## Finding the pressure that gives Co2SiO4 (spinel) a chosen volume per atom

Here the task is to find the pressure that brings the volume per atom of Co2SiO4 (spinel) to 9.338 Å³, with a tolerance of 0.030 Å³. The runs are done with PBE in VASP. The runs I have available cover 0, 4, 8 and 12 GPa and nothing in between.

At 0 GPa I obtain 9.692 Å³. I have a value that is too high. Because pressure lowers the volume per atom, the next setting to try is 8 GPa, and it yields 9.342 Å³. This is close enough to the target of 9.338 Å³, and the search ends after two runs.